At which pressure does the lattice parameter a of Al4Ni3Pt (R3) reach 6.5476 Å, within 0.0040 Å? You answer this with PBEsol calculations in VASP. Only the settings 0, 1.5, 3 and 6 GPa are available for runs.

Run one uses 0 GPa and returns 6.5838 Å. So far the result is too high. We know that pressure usually shortens the lattice parameters. This tells us which side to search, and the next run uses 1.5 GPa, which gives 6.5644 Å. The last two runs, joined by a straight line, suggest about 2.8 GPa. The closest available choice is 3 GPa, and it yields 6.5461 Å. This lies within the tolerance, so the search stops.

For reference, the table below repeats each run from this section in the order in which it was performed.

```
pressure (GPa)	a (Å)
0	6.5838
1.5	6.5644
3	6.5461
```